# Screening crystals of space group P-3m1 that contain oxygen by formation energy

The target is a formation energy of -3.310 eV/atom, within 0.080 eV/atom, and the candidates are 8 crystals of space group P-3m1 that contain oxygen. Calculations with MACE-MPA-0+D3(BJ) in MACE 0.3.16 are run for one of them at a time. The following table lists the mean nearest-neighbour distance for each candidate, taken from earlier calculations.

| candidate | mean nearest-neighbour distance (Å) |
|---|---|
| Y2O3 | 2.2780 |
| GaInCu2O4 | 1.9151 |
| BaSr2Zr3O9 | 2.2550 |
| BaSr2Hf3O9 | 2.2302 |
| SiCO4 | 1.4536 |
| ZnAl2SiO6 | 1.8192 |
| Sr3Nb2ZnO9 | 2.1518 |
| BaHfP2O8 | 1.6996 |

We are guided by earlier results for crystals of space group P-3m1 that contain oxygen, in which those with a larger mean nearest-neighbour distance mostly show a lower formation energy.

Our first choice is GaInCu2O4. The result is -1.334 eV/atom. Since the value is too high, we pick a candidate with a larger mean nearest-neighbour distance. That is Y2O3, at 2.2780 Å, which yields -3.745 eV/atom. The straight line through the two most recent results meets the target at a mean nearest-neighbour distance near 2.2125 Å. So BaSr2Hf3O9 is next, at 2.2302 Å, and it gives -3.615 eV/atom. The value falls short, so we go to Sr3Nb2ZnO9, whose mean nearest-neighbour distance of 2.1518 Å is smaller. We obtain -2.886 eV/atom. After four runs, the search ends without a match. Going by the results so far and the rule we used to guide the search, the crystal we want should have a mean nearest-neighbour distance between 2.1518 Å and 2.2302 Å. None of the untried candidates lies in that interval. The closest result was that of BaSr2Hf3O9, at -3.615 eV/atom.